Here we search 10 crystals that contain sulfur for a band gap of 0.36 eV, to within 0.09 eV. Each candidate is calculated in turn with PBE+D3, using GPAW. Before these calculations, the crystal structures were relaxed with PBEsol. Already known for all candidates is the mean atomic mass, listed below.

```
candidate,mean atomic mass (u)
Mg3CdS4 (P3m1),39.2
NaInS2 (Pna2_1),50.5
Hg4TeSeS2 (P1),134.1
Tl8Te2SeC4S (R3m),128.1
SiSnS4 (C2),45.8
ZnS (wurtzite),48.7
Li2CuAgS2 (P-6m2),41.6
AlGaIn2S6 (P-6m2),51.9
Hg5Te4S (Imm2),154.5
SnS2 (I4/m),60.9
```

Earlier results for crystals that contain sulfur show that those with a higher mean atomic mass mostly have a smaller band gap, which helps guide the choice.

The first candidate is ZnS, with a band gap of 2.29 eV.

Too high, so the next pick has a higher mean atomic mass. That is Hg4TeSeS2, at 134.1 u, and it comes out at 0.00 eV.

By a straight line through the two latest points, the target corresponds to a mean atomic mass of about 120.7 u. We pick Tl8Te2SeC4S, at 128.1 u, and get 0.00 eV.

That is too low, so a crystal with a lower mean atomic mass is next: SnS2, whose mean atomic mass is 60.9 u. It gives 0.20 eV.

Too low, so the next pick has a lower mean atomic mass. That is AlGaIn2S6, at 51.9 u, and it comes out at 0.36 eV.

That matches 0.36 eV closely enough, so this crystal is the one.